# Selection of crystals of space group C222 that contain oxygen by minimum direct gap

Among 8 crystals of space group C222 that contain oxygen, one with a minimum direct gap of 3.028 eV, within 0.100 eV, was sought. Each candidate was calculated in turn with SCAN in VASP. Before these calculations, all structures were relaxed with PBEsol.

Known values of mean atomic mass for the candidates are listed below.

| candidate | mean atomic mass (u) |
|---|---|
| HfTi3O8 | 37.5 |
| TiSi2O6 | 22.2 |
| Si2SnO6 | 30.1 |
| Sn2CO6 | 38.4 |
| HfSi2O6 | 36.7 |
| ZrSi2O6 | 27.0 |
| Si2CO6 | 18.2 |
| ZrHfSi2O8 | 37.8 |

For crystals of space group C222 that contain oxygen, earlier results indicated that the minimum direct gap is mostly smaller where the mean atomic mass is higher. This was used to pick candidates.

The search started from HfSi2O6, which gave 5.604 eV.

Since the value was too high, Sn2CO6 was calculated next, as its mean atomic mass of 38.4 u was higher. The result was 2.251 eV.

From the last two results, a straight line pointed to a mean atomic mass of about 38.0 u. The remaining crystal closest to this was ZrHfSi2O8, with 37.8 u. Its result was 4.171 eV.

No crystal was found. Over three runs, the computed values, together with the search rule, narrowed the expected mean atomic mass to the range from 37.8 u to 38.4 u. No untried candidate lay in this range. The closest computed value was 2.251 eV, for Sn2CO6.